# Finding the biaxial strain in the (001) plane that gives TiCu2Au (P4/mmm) a chosen density

The target is a density of 10.619 g/cm³ for TiCu2Au (P4/mmm), with a tolerance of 0.007 g/cm³. We vary the biaxial strain in the (001) plane and calculate each setting with MACE-MPA-0 in MACE. Only the settings -3, -2, -1 and 0 % can be computed, and the search is restricted to these values.

Our starting point is 0 %, which gives 10.560 g/cm³. The result so far is too low, and stretching a crystal usually lowers its density. On that basis the search continues with −2 %, which returns 10.638 g/cm³.

Since the results at −2 % and 0 % bracket the target, the next run is at −1 %, between the two. This gives 10.605 g/cm³. This search finds no suitable setting. The results for −2 % and −1 % lie on opposite sides of 10.619 g/cm³, and neither is within the tolerance. The nearer is −1 %, at 10.605 g/cm³. If the result changes linearly between them, the target corresponds to about −1.4 %.